The question was which biaxial strain in the (001) plane brings the mean nearest-neighbour distance of ScNbPb2O6 (Amm2) to 2.0504 Å, give or take 0.0005 Å. I answered it with LAK runs in VASP. Keep in mind that the settings are limited to -2, -1, 0, +1 and +2 %.

I began with a run at +1 %. It came out at 2.0582 Å. The value so far is too high. We know that stretching a crystal usually moves its atoms apart. So I tried -1 % next. It gives 2.0527 Å. A straight line through the two latest results hits the target near -1.8 %. The nearest setting is -2 %, and there the result was 2.0507 Å. This lies within the tolerance of the target. The search took three runs.